## Screening crystals that contain carbon for a target volume per atom

Which of 9 crystals that contain carbon has a volume per atom of 11.15 Å³, within 0.30 Å³? We calculate the volume per atom with rev-vdW-DF2 in VASP, one candidate at a time. The mean atomic mass of each candidate is already known and is listed below.

| candidate | structure | mean atomic mass (u) |
|---|---|---|
| ZrSiSnC | R3m | 63 |
| SnC | R3m | 65 |
| Hf2Si6Ge3C5 | P3m1 | 50 |
| NbC | R3m | 52 |
| Si3PbC6 | R3m | 36 |
| SiGePbC | P3m1 | 80 |
| SiAs2Se5C | P3m1 | 65 |
| In4GeC2 | R3m | 79 |
| ZrPbSeC | R3m | 97 |

We can use a trend from earlier results for crystals that contain carbon: those with a higher mean atomic mass mostly show a larger volume per atom.

The first candidate is NbC, and its volume per atom comes out as 12.93 Å³. The result lies above the target, so we pick Hf2Si6Ge3C5, whose mean atomic mass of 50 u is lower. Its result is 14.54 Å³. Contrary to the rule of thumb, Hf2Si6Ge3C5 takes us away from the target. More than the mean atomic mass is at play, so the search continues. Since the result is above the target, the next candidate should have a lower mean atomic mass. We choose Si3PbC6 (36 u), which gives 11.20 Å³. With this result inside the tolerance, the search stops here, after three runs.